### The hunt for a set maximum zone-centre phonon frequency without LO shift among crystals that contain germanium

The search here runs through 9 crystals that contain germanium, looking for a maximum zone-centre phonon frequency without LO shift of 288.6 cm⁻¹ within 5.0 cm⁻¹. Each candidate is calculated in turn with PBEsol, using GPAW 26.7.0. As a starting point, here is the volume per atom of each candidate from earlier calculations.

| candidate | structure | volume per atom (Å³) |
|---|---|---|
| GePb2Se3 | P-3m1 | 25.88 |
| WSiGe | I4mm | 14.17 |
| Ta2NbGe6 | C222 | 15.84 |
| Ge3Sn | P-6m2 | 25.71 |
| Mg4GeBr4 | P-43m | 29.07 |
| CdGeH2O4 | Pm | 8.92 |
| NaAlGe | half-Heusler | 21.02 |
| ZrTaGe2 | R-3m | 18.62 |
| ScNi2Ge2 | I4/mmm | 14.69 |

A useful pattern holds for crystals that contain germanium in earlier results: a larger volume per atom mostly comes with a lower maximum zone-centre phonon frequency without LO shift.

To begin, Ta2NbGe6 is calculated. Its maximum zone-centre phonon frequency without LO shift is 264.7 cm⁻¹. Since the value is below the target, ScNi2Ge2 follows, its volume per atom of 14.69 Å³ being smaller. It returns 287.6 cm⁻¹. That matches the target of 288.6 cm⁻¹, so this crystal is the one sought.